### Finding the biaxial strain in the (0001) plane that gives SnSeS (P6_3mc) its wanted volume per atom

This search asks at which biaxial strain in the (0001) plane SnSeS (P6_3mc) reaches a volume per atom of 24.236 Å³, within 0.030 Å³. GPAW with PBE+D3(BJ) supplies the values. The available runs use -0.8, 0, +0.8 and +1.6 %, and nothing lies in between.

The search begins at 0 %, which gives 23.853 Å³.

At this point the value is too low. The next run uses +1.6 %, because stretching a crystal usually gives it more volume, and it gives 24.244 Å³. This meets the target of 24.236 Å³ within the tolerance, after two runs in total.